### How the density of Co8RhRu (P3m1) depends on strain along [11-20] under uniaxial stress: status of the search

This part concerns Co8RhRu (P3m1). Using PBE calculations in VASP 6.6.1, I search for the strain along [11-20] under uniaxial stress at which its density is 9.749 g/cm³, give or take 0.008 g/cm³. Runs are possible only at -2, -1, 0, +1 and +2 %, so the answer has to come from these settings.

My first calculation was at +1 %. The result is 9.626 g/cm³.

The value so far was too low. Since stretching a crystal usually lowers its density, I moved to 0 %, on the side this points to, and obtained 9.667 g/cm³.

Fitting a line to the last two runs puts the target at about -2.0 %, so I went to -2 % as the nearest setting. It gives 9.754 g/cm³.

This meets the target within the tolerance, so I concluded the search after three runs.